Using VASP 6.6.1 at the PBEsol level, I search 10 crystals of four elements for a mean nearest-neighbour distance of 2.341 Å, with a tolerance of 0.020 Å, calculating one candidate at a time.

Each candidate's mean atomic mass is known in advance, as listed in the following table.

| candidate | mean atomic mass (u) |
|---|---|
| SrTi2PbO6 (P-6m2) | 49 |
| GaIn3AsP3 (Pmm2) | 73 |
| TiTaNbC3 (Imm2) | 60 |
| Sr2RuPbO6 (P4/mmm) | 58 |
| LaLu2YO6 (Pm) | 67 |
| ZnGeAsP (P-4) | 61 |
| Al5InSbN5 (P3m1) | 37 |
| La6ZnAlC2 (P4/mmm) | 95 |
| TaAl5CuMo (P4/mmm) | 59 |
| Sr3Mn2Br2O5 (I4/mmm) | 51 |

For crystals of four elements, earlier results indicate that the mean nearest-neighbour distance is mostly larger where the mean atomic mass is higher. This guides my choice.

I start with TaAl5CuMo, whose mean nearest-neighbour distance comes out as 2.673 Å.

With the result above the target, I move to Al5InSbN5, whose mean atomic mass of 37 u is lower. The calculation gives 1.987 Å.

Drawing a straight line through the two most recent results, I place the target at a mean atomic mass of about 48 u. Among those left, SrTi2PbO6 (49 u) lies nearest and gives 2.116 Å.

The result falls short of the target. I therefore choose Sr2RuPbO6, whose mean atomic mass is higher at 58 u, and obtain 2.159 Å.

I conclude the search after four runs without finding the wanted crystal. The search rule, together with the computed values, places the required mean atomic mass between 58 u and 59 u, and none of the candidates not yet tried lies there. Of all results, the value for Sr2RuPbO6, 2.159 Å, came closest.